**Which share of P replaced by As brings Ca2PI (R-3m) to the set lattice parameter a**

The question is at which share of P replaced by As the lattice parameter a of Ca2PI (R-3m) comes to 4.313 Å, within 0.006 Å. It is settled by PBEsol calculations run in Quantum ESPRESSO. The settings open to us are limited to 0, 33.3, 66.7 and 100 %.

Starting at 66.7 %: 4.299 Å. The value is below the target. A single run says nothing about direction, so 100 % is tried as well and gives 4.328 Å. Search ends without a match. 4.313 Å lies between the results of the neighbours 66.7 % and 100 %, yet both miss the tolerance. 66.7 % comes closest at 4.299 Å, and linear interpolation puts the target near 83 %.